At which biaxial strain in the (0001) plane does the maximum zone-centre phonon frequency without LO shift of Ga2AsBr (R3m) come to 273 cm⁻¹, within 1 cm⁻¹? This is answered with rev-vdW-DF2 in VASP. The available runs are limited to -1, -0.5, 0, +0.5 and +1 %.

At 0 %, the first run gives 267 cm⁻¹. This lies below the target. To find the direction, a second run is made at +1 %. The result is 260 cm⁻¹. By a linear estimate from the last two runs, the target lies at about -0.86 %. The next run is at -1 %, the closest setting. It gives 273 cm⁻¹. This is within the tolerance. The search ends here.